The task is to find, among 8 crystals that contain oxygen, one with a band gap of 6.1 eV within 0.2 eV. Candidates are calculated one by one with r2SCAN+D3(BJ) in GPAW.

Earlier calculations give the volume per atom of each candidate:

| candidate | structure | volume per atom (Å³) |
|---|---|---|
| GeO2 | P6_322 | 17.36 |
| MgTiO3 | P4mm | 12.24 |
| ZnBeO2 | P3m1 | 9.18 |
| BaO | rock salt | 21.40 |
| CO2 | P6_322 | 8.65 |
| CaPbO2 | P-6m2 | 15.48 |
| SiO2 | P6_322 | 15.48 |
| LiBe2BO3F2 | R32 | 8.81 |

Among crystals that contain oxygen, a larger volume per atom has mostly gone with a smaller band gap in earlier results, and the search uses this as a guide.

Starting with MgTiO3, the result is 3.4 eV.

Too low, so the search moves to a smaller volume per atom. The choice is CO2, with 8.65 Å³, which gives 6.2 eV.

Its result meets the target of 6.1 eV within the tolerance, and the search among the crystals ends.